This memo tracks a search on ZnS (P6_3mc). The thickness of a film with (11-20) faces is varied until the minimum direct gap is 2.48 eV within 0.03 eV. All runs use PBE in VASP. The run grid is fixed at 3.8, 5.8, 7.7 and 9.6 Å. Points between these settings cannot be run.

The first run is at 7.7 Å. It gives 2.59 eV.

Too high, and one point cannot show the trend. Second run at 3.8 Å: 3.00 eV.

The last step went the wrong way. Next is 9.6 Å, on the other side. It gives 2.48 eV.

The target was 2.48 eV. This result is within the tolerance, so the search stops.

Table of all runs, in the order performed:

| thickness (Å) | minimum direct gap (eV) |
|---|---|
| 7.7 | 2.59 |
| 3.8 | 3.00 |
| 9.6 | 2.48 |